### Pressure required for a target lattice parameter c in HfGe3Pb5C3 (P3m1)

We want to find the pressure that brings the lattice parameter c of HfGe3Pb5C3 (P3m1) to 23.797 Å, within 0.020 Å. The lattice parameter c is calculated with PBEsol, using VASP. Runs are possible at 0, 2, 4 and 8 GPa and at no other setting.

We start at 0 GPa, which gives 24.162 Å. So far the result is too high. It is known that pressure usually shortens the lattice parameters, and this points to 2 GPa as the next setting. That run gives 24.061 Å. A linear estimate from the last two runs puts the target at about 7.2 GPa. We run the nearest available setting, 8 GPa, and get 23.795 Å. That is within the accepted range of the target, so the search finishes here.